Here 11 crystals that contain niobium are screened for a density of states near the Fermi level of 0.62 states/eV per atom, with a tolerance of 0.05 states/eV per atom, by calculating one candidate after the other with LDA in VASP 6.6.1.

From earlier calculations, the volume per atom of each candidate is already known:

| candidate | volume per atom (Å³) |
|---|---|
| HfNbCr2Al2C2 (P3m1) | 12.720 |
| NbAs (rock salt) | 17.447 |
| NbCrN2 (R-3m) | 9.194 |
| TiNbCu4 (F-43m) | 12.806 |
| Ta2NbGe3 (P-3m1) | 17.233 |
| Nb2MoCN2 (P3m1) | 10.473 |
| TaNbMo2 (Pmmm) | 16.044 |
| Nb3Ge (Cu3Au type) | 16.322 |
| Nb2TeSeS2 (P3m1) | 20.630 |
| NbP (NiAs type) | 15.473 |
| ZrNb (Cmmm) | 19.027 |

Since earlier results for crystals that contain niobium show that a larger volume per atom mostly comes with a higher density of states near the Fermi level, that relation is used to decide which candidate to try.

HfNbCr2Al2C2 was calculated first and gives a density of states near the Fermi level of 0.50 states/eV per atom.

The result is too low, so a crystal whose volume per atom is larger comes next. That is NbP (15.473 Å³), which gives 0.42 states/eV per atom.

The result for NbP moved away from the target, against the rule of thumb, so the volume per atom is evidently not all that matters. The search continues regardless. As the result lies below the target, the search continues with Ta2NbGe3, where the volume per atom is larger at 17.233 Å³, and obtains 0.65 states/eV per atom.

That matches the target of 0.62 states/eV per atom, and the search ends after three runs.